The task is to find the share of Te replaced by Se at which ZrTe (NiAs type) has a Young's modulus of 164.73 GPa, within 1.00 GPa. The runs use PBEsol in the unnamed code. The setting must be one of 0, 33.3, 50, 83.3 and 100 %, as no other runs are possible.

Starting at 100 %, the result is 198.62 GPa. Result of the first run: too high, at an extreme setting. That leaves the settings on one side only. Next: 50 %, which gives 174.69 GPa. A straight line through the last two runs reaches the target at about 29 %. The nearest available setting is 33.3 %, which gives 167.90 GPa. Right direction, too short a step: 0 % is tried next and gives 164.21 GPa. This is within the tolerance, so the search ends here. Between the runs, an interpolation gives about 4.7 % for exactly 164.73 GPa.